The question here is which biaxial strain in the (0001) plane brings the band gap of ZrSiC2 (P6_3mc) to 0.698 eV within 0.006 eV. It is answered with PBEsol calculations in VASP. The choice is limited to -3, -2, -1 and 0 %, because runs were possible only at these settings.

The search begins at 0 %, and the result there is 0.776 eV. With the first run at the limit of the range and its value too high, only the settings on the far side were left to try. -2 % came next and gave 0.695 eV. This is within the tolerance, so the search ended after two runs. Exactly 0.698 eV would lie at about -1.93 %, based on interpolation between the runs.